To determine at which biaxial strain in the (001) plane the volume per atom of HfTi2NbO8 (Pmmm) comes to 11.135 Å³ (within 0.030 Å³), we performed a series of r2SCAN calculations with VASP. Runs can be carried out only at -3.6, -2.4, -1.2 and 0 %, with no intermediate settings.

The first run, at 0 %, gives 11.343 Å³. It is known that stretching a crystal usually gives it more volume. As the value reached so far is too high, the search moves to the side this points to, where -2.4 % gives 10.920 Å³. A straight line through the last two runs reaches the target at about -1.2 %. The nearest available setting is -1.2 %, which gives 11.131 Å³. The run at -1.2 % gives 11.131 Å³ and thus meets the target, which completes the search after three runs.